Among crystals of space group Cm: finding a crystal with a given effective electron mass

The task was to find a crystal with an effective electron mass of 0.63 mₑ, within 0.02 mₑ, among 10 crystals of space group Cm. Calculations used PBEsol in GPAW, one crystal after another. We started from earlier results. The table gives the band gap for each candidate.

| candidate | band gap (eV) |
|---|---|
| SiGeSn2N4 | 0.624 |
| ZnCd6Te6S | 0.575 |
| MgZnCd2O4 | 0.372 |
| CsK3S6 | 1.285 |
| Cd4Te2SeS | 0.396 |
| Zn6TeSe3S2 | 1.067 |
| Zr2SiGe3N8 | 1.082 |
| AlGaSeS2 | 1.052 |
| MgTi2ZnO6 | 3.140 |
| In6AsP5 | 0.421 |

Earlier results for crystals of space group Cm showed a pattern. Those with a larger band gap mostly had a larger effective electron mass. This guided the choice.

The first candidate was ZnCd6Te6S. Its effective electron mass came out as 0.06 mₑ. That was too low. So a crystal with a larger band gap came next: CsK3S6, with 1.285 eV. It gave 0.62 mₑ. This was the crystal we were looking for. The search stopped.